Finding the thickness of a hydrogen-capped film with (100) faces that gives Si3Sn (P2/m) the wanted electron affinity

This entry searches for the thickness of a hydrogen-capped film with (100) faces at which the electron affinity of Si3Sn (P2/m) is 3.964 eV, allowing 0.020 eV. LDA calculations in CP2K supply the values. The crystal structures had been relaxed with r2SCAN before these calculations. For reference, the settings that can be run are 5.7, 11.4, 17.1 and 22.8 Å. Values in between cannot be computed directly.

I start at 5.7 Å, which gives 3.608 eV. The value from the first run, taken at an end of the range, was too low. The settings left to try all lie on the same side of it. Of these, 17.1 Å is next, with a result of 4.037 eV.

With the target between the runs at 5.7 Å and 17.1 Å, the next one is at 11.4 Å, giving 3.964 eV. That is close enough to the target of 3.964 eV, and the search stops after three runs.

The table below lists all runs described above, in the order in which they were made.

| thickness (Å) | electron affinity (eV) |
|---|---|
| 5.7 | 3.608 |
| 17.1 | 4.037 |
| 11.4 | 3.964 |